Which of 10 crystals of three elements has a band gap of 2.54 eV, within 0.10 eV? To find out, we calculate the band gap with GLLB-SC in GPAW, one candidate at a time. The structures themselves were not relaxed in these calculations. That step had been done earlier with r2SCAN+D3(BJ). Each candidate's mean atomic mass is known in advance, as the table shows:

```
candidate,structure,mean atomic mass (u)
Ga6TeSe5,Cm,78.4
Hf2PtS6,C2/m,82.7
Mo2SeS3,P2_1/m,61.2
Ga8Se5S3,Cm,65.6
SnSeS,Cm,76.6
HfSn2S6,P-3m1,67.6
B4PN3,R-3m,14.5
CaMg2Cl6,C2/m,33.5
AgNO2,Imm2,38.5
BiSbS3,C2/m,85.4
```

The choice is guided by a pattern seen earlier in crystals of three elements. Those whose mean atomic mass is higher mostly have a smaller band gap.

1. The search begins with SnSeS, giving 1.53 eV.
2. That falls short of the target, which points to a lower mean atomic mass. The choice is HfSn2S6, with a mean atomic mass of 67.6 u, and it comes out at 2.28 eV.
3. The linear estimate from the last two results is a mean atomic mass of about 64.5 u. That makes Ga8Se5S3, with 65.6 u, the nearest remaining match, and it gives 2.12 eV.
4. With Ga8Se5S3, the value moved away from the target rather than toward it. The mean atomic mass is a guide, not the whole answer, so we carry on. Since the value falls short, we look for a lower mean atomic mass and choose Mo2SeS3, with 61.2 u. Its result is 1.27 eV.
5. Contrary to the rule of thumb, Mo2SeS3 takes us further from the target. The mean atomic mass is clearly not the whole story, but the search continues. Since the value falls short, we look for a lower mean atomic mass and choose AgNO2, with 38.5 u. Its result is 2.55 eV.

With this result, the search is over: this is the crystal we wanted, found after five runs.